## Matching a target band gap in Ga2O3 (C2/m) through the biaxial strain in the (001) plane

To find the biaxial strain in the (001) plane at which the band gap of Ga2O3 (C2/m) comes to 2.064 eV (within 0.030 eV), I ran PBEsol calculations in VASP 6.6.1. As for the grid, it covers -2.4, -1.2, 0, +1.2 and +2.4 % and nothing in between, since no other settings could be run.

A first run at 0 % yields 2.205 eV. Since the value is too high and a single point gives no direction, I tried -2.4 % next, which gives 2.401 eV. A straight line through the last two runs reaches the target at about +1.7 %. The nearest available setting is +1.2 %, which gives 2.053 eV. That matches 2.064 eV within tolerance, so the search is done.